**Finding the pressure that gives NbRuO4 (Cmmm) the wanted lattice parameter b**

The question is at which pressure the lattice parameter b of NbRuO4 (Cmmm) reaches 6.5081 Å, within 0.0090 Å. We answer it with PET-OMat-S calculations in UPET 0.3.1. The set of possible runs is limited to 0, 5, 10 and 15 GPa.

The first run, at 0 GPa, gives 6.6756 Å. The value so far is too high. We know that pressure usually shortens the lattice parameters, so the next setting should lie on the side that corrects this. That points to 10 GPa, which gives 6.5532 Å.

A straight line through the last two results hits the target at roughly 13.7 GPa. The nearest setting to that is 15 GPa, which gives 6.5028 Å. This is close enough to the target of 6.5081 Å, and we can stop.